### Finding the share of P replaced by Sb that gives InP (wurtzite) a chosen lattice parameter a

For InP (wurtzite), we look for the share of P replaced by Sb that gives a lattice parameter a of 4.174 Å (within 0.005 Å). Calculations with PBEsol in the unnamed code will tell us. We can only run the calculation at a fixed set of settings. These are 0, 5.56, 12.5 and 25 %.

Our starting point is 12.5 %. There the value is 4.203 Å.

We are too high, and one point says nothing about the slope. Next we run at 5.56 %, and get 4.172 Å.

This is close enough to the target of 4.174 Å. We stop here.

For the exact target of 4.174 Å, interpolation between the runs gives about 6.01 %.